The task is to find, among 9 crystals of space group P4mm that contain platinum, a crystal whose elastic constant C11 is 182.1 GPa within 5.0 GPa. Each candidate is computed in turn with SevenNet-0 in SevenNet 0.13.0.

Before starting, we collect the formation energy of each candidate from earlier calculations in a table.

<table>
<tr><th>candidate</th><th>formation energy (eV/atom)</th></tr>
<tr><td>Al2CuPtRu2</td><td>−0.4339</td></tr>
<tr><td>Al2CoPtRu2</td><td>−0.4919</td></tr>
<tr><td>Fe2Co3Ni2Pt7</td><td>−0.0807</td></tr>
<tr><td>Al3CoNiPt</td><td>−0.7575</td></tr>
<tr><td>Ni3Pd2Pt3</td><td>0.0490</td></tr>
<tr><td>Fe2Co3Cu2Pt7</td><td>−0.1334</td></tr>
<tr><td>Fe2Co2NiPt</td><td>0.0173</td></tr>
<tr><td>Co2Cu4PtRu</td><td>0.0759</td></tr>
<tr><td>Li2Pt4BiAsO8</td><td>−0.9771</td></tr>
</table>

To guide the choice, we use a trend from earlier results for crystals of space group P4mm that contain platinum: those with a higher formation energy mostly have a higher elastic constant C11.

1. We begin with Fe2Co3Cu2Pt7 and obtain 287.4 GPa.
2. Too high, then. Next is Al3CoNiPt, whose formation energy of −0.7575 eV/atom is lower, and it yields 179.8 GPa.

Here we have found the crystal in question, and no further run is needed.